We look for the biaxial strain in the (001) plane that brings the minimum direct gap of HfO2 (P4_2/nmc) to 4.7 eV, within 0.1 eV, calculating each setting with PBEsol in Quantum ESPRESSO 7.5. We can only run the calculations at 0, +1.5, +3 and +4.5 %.

We start at +4.5 % and get 3.9 eV. The value from the first run, made at the extreme setting, is too low. With only one direction left, we take +1.5 % next. The result is 4.5 eV. From the last two runs, a linear estimate points to +0.5 %. Rounding to the nearest available setting, we run at 0 % and obtain 4.8 eV. That result is close enough to the target of 4.7 eV, and we stop after three runs.